**Finding the right biaxial strain in its plane for a chosen electron affinity in Bi2Te2S (single layer)**

At which biaxial strain in its plane does the electron affinity of Bi2Te2S (single layer) reach 4.67 eV, within 0.03 eV? Calculations with PBE in GPAW can answer this. Runs were possible at a fixed set of settings only. These were 0, +1, +2 and +4 %.

The first run is at +4 %. It gives 5.11 eV. The first run sat at one end of the range of settings, and its value was too high. That leaves only settings on one side. The next run uses +1 %. It gives 4.69 eV. The target is reached, and the search ends after two runs.